### Which strain along [100] under uniaxial stress brings CoPdGe2 (Pmn2_1) to the wanted density?

Our target is a density of 8.87 g/cm³ for CoPdGe2 (Pmn2_1), within 0.01 g/cm³. We vary the strain along [100] under uniaxial stress and calculate each setting with rSCAN in GPAW 26.7.0. We restrict the search to -1.5, 0, +1.5 and +3 %, since the setup allows runs at these settings only.

The first result is 8.93 g/cm³, at 0 %.

The result so far is too high. Since stretching a crystal usually lowers its density, the search moves to +3 %, which gives 8.87 g/cm³. That meets the tolerance, and the search for 8.87 g/cm³ ends here.